At which shear strain between [110] and [001] does the minimum direct gap of AlSb (zinc blende) come to 1.405 eV, within 0.006 eV? This question is addressed by LDA calculations performed with VASP. No settings other than 0, +0.75, +1.5 and +2.25 % were included in the calculations.

Starting at 0 %, we obtain 1.518 eV. The starting setting lay at the end of the available range and produced a value that was too high. Only settings on one side are thus admissible, and +0.75 %, tested next, gives 1.484 eV. The last two runs, joined by a straight line, indicate a setting of about +2.49 %. The nearest available choice is +2.25 %, returning 1.406 eV. The target is reproduced within the tolerance, and the search terminates at this point.